# Screening crystals that contain sulfur for a specified density

For 12 crystals that contain sulfur, the aim was to find one with a density of 3.8 g/cm³, within 0.2 g/cm³. The density was obtained one candidate at a time, with PBE+D3(BJ) in GPAW. The following table lists the mean atomic mass of each candidate, as already known:

| candidate | structure | mean atomic mass (u) |
|---|---|---|
| Zr2TiSe3S3 | R3 | 63 |
| TaBiS4 | P-6m2 | 86 |
| W4Se3S5 | P3m1 | 94 |
| Sc2Zn2S5 | P-3m1 | 42 |
| Li2Be2CS | P4mm | 13 |
| TiSn3Se4S4 | P3m1 | 71 |
| ZrHfTi2S8 | P2/m | 52 |
| ReSeS | P-1 | 99 |
| InS | P6_3/mmc | 73 |
| TaAlS4 | P-6m2 | 56 |
| TiSnSe3S | P3m1 | 73 |
| TiW3SeS7 | P3m1 | 75 |

For crystals that contain sulfur, a higher mean atomic mass has been found in earlier results to go mostly with a higher density. The choice was guided by this. A value of 2.1 g/cm³ was obtained for Li2Be2CS, the first candidate. To bring the result up, Sc2Zn2S5 was taken next, as its mean atomic mass of 42 u is higher. It gave 3.8 g/cm³. This lies within the tolerance, and the search was stopped after two runs, with this crystal as the result.